**Picking out one of the films with (010) faces by its density of states near the Fermi level**

Which of 10 films with (010) faces has a density of states near the Fermi level of 0.93 states/eV per atom, within 0.02 states/eV per atom? We calculate the density of states near the Fermi level with PBEsol in CP2K, one candidate at a time.

Previous calculations supply the mean nearest-neighbour distance for all candidates, which the table shows.

| candidate | crystal structure | film | mean nearest-neighbour distance (Å) |
|---|---|---|---|
| TiSi(010) | – | 8 Å, Ti at the surface | 2.617 |
| LaNiC2(010) | – | 9 Å, C at the surface | 1.829 |
| Si3Ge4Sn2C(010) | Imm2 | 6.0 Å | 2.373 |
| CoAgAs4(010) | P2_1/c | 6.0 Å | 2.307 |
| PtGe2(010) | Pnnm | 15.5 Å | 2.503 |
| TaW(010) | Cmme | 6.9 Å | 2.724 |
| YGe(010) | Cmcm | 5.4 Å | 2.879 |
| NiP(010) | Pbca | 10.3 Å | 2.212 |
| TiPtSi2(010) | Pmn2_1 | 16.4 Å | 2.502 |
| PtIrGe2(010) | Pmn2_1 | 11.0 Å | 2.486 |

Earlier results on films with (010) faces point to a trend: where the mean nearest-neighbour distance is larger, the density of states near the Fermi level is mostly higher. This trend guides the choice. First we calculate LaNiC2(010), which gives a density of states near the Fermi level of 0.42 states/eV per atom. That is too low, so we turn to a crystal with a larger mean nearest-neighbour distance: PtIrGe2(010), with 2.486 Å. It gives 0.51 states/eV per atom. Since the value lies below the target, we move to a larger mean nearest-neighbour distance and take YGe(010), at 2.879 Å. It yields 0.93 states/eV per atom. That value matches the target, 0.93 states/eV per atom, and the search ends after three runs.